Pressure as a handle on the density of NaAs (P2_12_12_1)

At which pressure does the density of NaAs (P2_12_12_1) reach 3.84 g/cm³, to within 0.02 g/cm³? We answer this with PBEsol calculations in VASP. We can run the calculations at 0, 1, 2, 3 and 4 GPa, and at no other settings.

At 2 GPa, the first result is 3.65 g/cm³.

Our value is too low. It is known that pressure raises the density. Following that, we try 4 GPa and obtain 3.84 g/cm³. The result lies within the tolerance, and the search is done after two runs.